For CsRbPtCl6 (F-43m), I need the pressure that brings the minimum optical phonon frequency to 62 cm⁻¹, within 1 cm⁻¹. The runs use PET-MAD-S 1.6 in UPET 0.3.1. I have no settings other than 0, 2, 4 and 8 GPa to work with.

I start at 4 GPa. It gives 82 cm⁻¹. That is above the target. I cannot yet tell the direction, so I run 0 GPa as well. Result: 62 cm⁻¹. That meets the target of 62 cm⁻¹, and I end the search.